# Steering the volume per atom of Li16Nb2N8O (R-3) with the biaxial strain in the (0001) plane

This search looks for the biaxial strain in the (0001) plane that gives Li16Nb2N8O (R-3) a volume per atom of 9.54 Å³, within 0.02 Å³. Each run is a calculation with PBE in VASP 6.6.1. The calculations could be run only at -1.6, -0.8, 0, +0.8 and +1.6 %.

The search begins at 0 %, which gives 9.71 Å³. So far the value is too high. Physics tells us that stretching a crystal usually gives it more volume. That points the search toward -1.6 %. The run there gives 9.54 Å³. The value falls within the tolerance. With two runs, the search is complete.